Screening crystals of space group Pmmm that contain platinum by density of states near the Fermi level

The task is to find, among 15 crystals of space group Pmmm that contain platinum, a crystal with a density of states near the Fermi level of 0.6 states/eV per atom, to within 0.1 states/eV per atom. Each candidate is calculated separately with PBEsol in GPAW 26.7.0.

Known values of the volume per atom from earlier calculations are given for all candidates in the table below.

```
candidate,volume per atom (Å³)
FeNi2Pt,11.996
Zn4AuPd2Pt,14.184
FeNiPt2,13.179
NiPtMo2,13.895
MnFeCoPt,11.781
Zn4Ag2AuPt,14.941
NiPdPtRu,13.406
Fe2Ni2CuPt3,12.813
Fe2NiPt,12.261
Co2NiPt,11.803
Al3CuPtIr,16.125
AlCuAgPt,14.245
TiPtSi2,13.988
CoNiPdPt,12.816
MnCoNiPt,11.926
```

Within crystals of space group Pmmm that contain platinum, earlier results show that the density of states near the Fermi level is mostly lower when the volume per atom is larger. Candidates are chosen with this in mind. The first candidate is NiPdPtRu. Its density of states near the Fermi level comes out as 1.5 states/eV per atom. The value is too high. Zn4Ag2AuPt, with a larger volume per atom of 14.941 Å³, comes next and gives 0.3 states/eV per atom. The last two results, joined by a straight line, point to a volume per atom near 14.557 Å³. Running AlCuAgPt, whose volume per atom of 14.245 Å³ is the nearest among those left, gives 0.4 states/eV per atom. This is too low, so the next candidate has a smaller volume per atom: NiPtMo2, with 13.895 Å³. It gives 0.8 states/eV per atom. Drawing a straight line through the last two results gives a volume per atom of about 14.070 Å³ for the target. Next, then, is TiPtSi2 (13.988 Å³), with 0.5 states/eV per atom. The result matches the target of 0.6 states/eV per atom, so this is the crystal sought. The search ends after five runs.